### Biaxial strain in the (110) plane and the band gap of Sr3HfTi2O9 (P4/mmm)

The task is to find the biaxial strain in the (110) plane at which the band gap of Sr3HfTi2O9 (P4/mmm) reaches 1.890 eV, within 0.006 eV. TPSS calculations in VASP provide the answer. Before these runs, r2SCAN relaxes each crystal structure. The available runs cover -1.6, -0.8, 0, +0.8 and +1.6 % and no settings in between.

The first run, at +0.8 %, gives 1.841 eV. That lies below the target. One run cannot show which way to move, so the next run goes to 0 % and gives 1.888 eV. The run at 0 % returns 1.888 eV, which meets the target of 1.890 eV. We stop after two runs.